On the choice of biaxial strain in the (001) plane that gives Mn3Co3Sn2 (Amm2) a desired net spin moment per atom

We ask what biaxial strain in the (001) plane brings the net spin moment per atom of Mn3Co3Sn2 (Amm2) to 1.260 μB, allowing a deviation of 0.009 μB. The answer is sought through calculations with PBE in VASP 6.6.1. Only the settings -3, -2, -1 and 0 % are open to calculation, which means that the value in question has to be located within this fixed set.

The first run, at 0 %, gives 1.436 μB. The search began at an end of the available settings, where the result proved too high. With every remaining option on the opposite side, the natural next step was -1 %, and it produced 1.390 μB.

A linear estimate from the last two results places the target at about -3.8 %, so the next run is made at -3 %, the closest setting available, and gives 1.258 μB. The value is within the tolerance, so the search stops at this point.